# Screening crystals of space group P4mm for a target Debye temperature

The aim is to find, among 11 crystals of space group P4mm, a crystal whose Debye temperature is 166.5 K, to within 10.0 K. Candidates are calculated one after the other using PBE in VASP.

From earlier calculations, the candidates have the following values of mean nearest-neighbour distance.

| candidate | mean nearest-neighbour distance (Å) |
|---|---|
| Pb2BrClF2 | 2.7615 |
| ScAl2GaN4 | 2.0217 |
| TiSnPb2O6 | 2.0655 |
| CsRbICl | 3.4533 |
| RbTaO3 | 2.1096 |
| Mg2ZnCdO4 | 2.1058 |
| NiPtRu2 | 2.6287 |
| SrTi2PbO6 | 2.0280 |
| Ba2TiPbO6 | 2.1626 |
| TiVMnCo | 2.5094 |
| CsRbClF | 2.9469 |

The choice here is guided by earlier results for crystals of space group P4mm, where a larger mean nearest-neighbour distance has mostly come with a lower Debye temperature.

The search starts with RbTaO3, which gives 402.6 K. Too high. Moving to a larger mean nearest-neighbour distance, the next choice is NiPtRu2 (2.6287 Å), which yields 436.3 K. NiPtRu2 breaks the rule of thumb, moving away from the target. So the mean nearest-neighbour distance is only a rough guide, and the search goes on from here. To bring the value down, a crystal with a larger mean nearest-neighbour distance is needed. CsRbICl, with a mean nearest-neighbour distance of 3.4533 Å, gives 104.8 K. That is too low, so the next candidate has a smaller mean nearest-neighbour distance: CsRbClF, with 2.9469 Å. It gives 136.2 K. Since the result is below the target, a crystal with a smaller mean nearest-neighbour distance comes next. Pb2BrClF2, at 2.7615 Å, gives 170.4 K. That is close enough to 166.5 K, which makes this the crystal the search was after.